For Nb3Sb (Pm-3n), the strain along [001] under uniaxial stress is sought at which the transverse strain equals -0.443 % within 0.050 %. The search uses PBEsol as implemented in VASP. The set of permitted settings is limited to -2, -1, +1 and +2 %, and any run must use one of these.

A first calculation at +1 % returns -0.237 %. It is known that a crystal that is stretched in one direction usually shrinks across it. With the present value too high, the search therefore moves to +2 %, which returns -0.468 %. With this the target of -0.443 % is met to within tolerance, and no further runs are needed.